The aim is to find which of 13 crystals that contain sulfur has a formation energy of -0.86 eV/atom, within 0.02 eV/atom. The formation energy is calculated for one candidate at a time with LDA in CP2K.

Below, the table lists the mean atomic mass of each candidate, which is already known.

| candidate | structure | mean atomic mass (u) |
|---|---|---|
| Sn4TeSe3S4 | P3m1 | 80.6 |
| GaTlCu2S4 | I-4 | 66.2 |
| Zn3Hg2SeS4 | Imm2 | 80.5 |
| ZnCd2HgS4 | Pm | 77.4 |
| V3S2 | R32 | 43.4 |
| Bi2Sb2Se3S3 | Cm | 99.5 |
| Zn4TeSeS2 | P3m1 | 66.5 |
| Al4Te2SeS | P31m | 59.3 |
| Zn3Cd3SeS5 | Cm | 64.4 |
| Mg4TeS3 | Amm2 | 40.1 |
| Ti4Te3Se3S2 | P3m1 | 72.9 |
| In2Te2S | R3m | 103.4 |
| PbSO | P4/nmm | 85.1 |

For crystals that contain sulfur, earlier results show that a higher mean atomic mass mostly goes with a higher formation energy, and the choice of candidates followed this trend. Ti4Te3Se3S2 is calculated first, with a result of -0.97 eV/atom. This is too low, so a crystal with a higher mean atomic mass is next: Sn4TeSe3S4, whose mean atomic mass is 80.6 u. It gives -0.35 eV/atom. A linear estimate from the last two results points to a mean atomic mass of about 74.3 u. The closest remaining candidate is ZnCd2HgS4, with 77.4 u, which gives -0.62 eV/atom. We stopped after three runs because no untried candidate has a mean atomic mass between 72.9 u and 77.4 u. According to the results and the search rule, this is the range where the wanted crystal should lie. Among the computed crystals, Ti4Te3Se3S2 was closest, at -0.97 eV/atom.